### Search of crystals of space group P4/mbm for a crystal of given mean nearest-neighbour distance

Using r2SCAN in the unnamed code, I calculate the mean nearest-neighbour distance of one candidate at a time, looking among 14 crystals of space group P4/mbm for a value of 3.0426 Å within 0.0300 Å. Below, I list the known mean atomic mass of every candidate.

```
candidate,mean atomic mass (u)
Ta2CrB2,87
Hf3Ga2,135
HfPbO3,87
Sc2AlSi2,35
BaSe3,94
Nb2CrB2,52
Hf2TaSi2,119
Zr2TaGe2,102
Ti2TaSi2,67
MoTeO6,40
Ti2RuSi2,51
PbSeS,106
Hf2In5,133
Zr2TaSi2,84
```

Among crystals of space group P4/mbm, a higher mean atomic mass has mostly gone with a larger mean nearest-neighbour distance in earlier results. This guides which candidate I try next. The search begins with MoTeO6, with a mean nearest-neighbour distance of 1.8942 Å. Too low. I pick Hf2In5, with a higher mean atomic mass of 133 u, and get 3.0474 Å. It matches the target of 3.0426 Å, and I stop after two runs.